At which share of Cl replaced by I does the formation energy of Cs2SnPbCl6 (P4/mmm) reach -1.528 eV/atom, within 0.020 eV/atom? To answer this, we ran PBE calculations in GPAW. The available runs cover 0, 16.7, 50, 83.3 and 100 %, and nothing in between or beyond.

We start at 50 %, which gives -1.287 eV/atom. That is too high, and one run doesn't show which way to go, so a second run follows at 16.7 %. It gives -1.432 eV/atom.

The direction was right, the distance not yet. The next run, at 0 %, gives -1.529 eV/atom. That counts as a match for the target, and the search ends here after three runs. Between the runs, an interpolated estimate for exactly -1.528 eV/atom is about 0.2 %.

Here are all the runs described above, in the order they were made.

```
share replaced (%)  formation energy (eV/atom)
50                                      -1.287
16.7                                    -1.432
0                                       -1.529
```